**Tuning the mean nearest-neighbour distance of GaInAsP (P3m1) by strain along [0001] under uniaxial stress**

I want the strain along [0001] under uniaxial stress at which the mean nearest-neighbour distance of GaInAsP (P3m1) reaches 2.4417 Å, within 0.0008 Å. I calculate it with PBEsol in VASP 6.6.1. My choice is limited to 0, +0.75, +1.5 and +2.25 %.

I begin with 0 % and get 2.4307 Å.

So far the result is too low. I know that stretching a crystal usually moves its atoms apart. That points to +0.75 %, and there I got 2.4359 Å.

From a straight line through the last two runs: about +1.59 %. Next run at +1.5 %, the closest I can use. Result: 2.4414 Å.

This result is within the tolerance, so no further runs are needed.